### Search for an ionisation energy target among films with (110) faces

Problem: which of 9 films with (110) faces has an ionisation energy of 5.0 eV within 0.1 eV? The ionisation energy is calculated one candidate at a time with LDA in VASP 6.6.1. The geometries were taken from a prior relaxation with PBEsol.

The table lists the band gap of each candidate as obtained in earlier calculations.

\begin{tabular}{lrrr}
\hline
candidate & crystal structure & film & band gap (eV) \\
\hline
ThSiO4(110) & – & 13 Å, O at the surface & 4.218 \\
HfGeTe4(110) & Cmc2\_1 & 7.7 Å & 0.604 \\
In3SbAs2(110) & – & 13 Å, Sb at the surface & 0.237 \\
InAs(110) & – & 13 Å, As at the surface & 0.476 \\
GeSn(110) & zinc blende & 6.5 Å, H-capped & 0.822 \\
HfTiO4(110) & Pmc2\_1 & 3.6 Å & 3.724 \\
SiO2(110) & C222\_1 & 4.4 Å & 5.376 \\
Y2Si2O7(110) & C2/m & 16.1 Å & 4.157 \\
Rb4HCl3(110) & P4/mmm & 16.1 Å & 2.772 \\
\hline
\end{tabular}

Among films with (110) faces, a larger band gap has in earlier results mostly gone with a higher ionisation energy. The choice of candidates follows this rule. Starting with HfTiO4(110), the calculated ionisation energy is 7.8 eV. The result exceeds the target. The next candidate has a smaller band gap: InAs(110) (0.476 eV), giving 5.0 eV. The tolerance is met, and this crystal is the one looked for. The search took two runs.